We want to find the share of In replaced by Al at which the volume per atom of GaInAs2 (R3m) comes to 22.8 Å³, to within 0.1 Å³, using PBEsol calculations in VASP. We can run the calculation at 0, 25, 50, 75 and 100 %, but not at settings between these values.

A first run at 50 % yields 24.1 Å³. The value is above the target. With only one point we cannot yet see the direction, so the next run was at 75 %, giving 23.4 Å³. The last two runs define a straight line that crosses the target at about 96 %. At 100 %, the closest setting we can use, the result is 22.8 Å³. This lies close enough to the target value of 22.8 Å³, so no further runs are needed.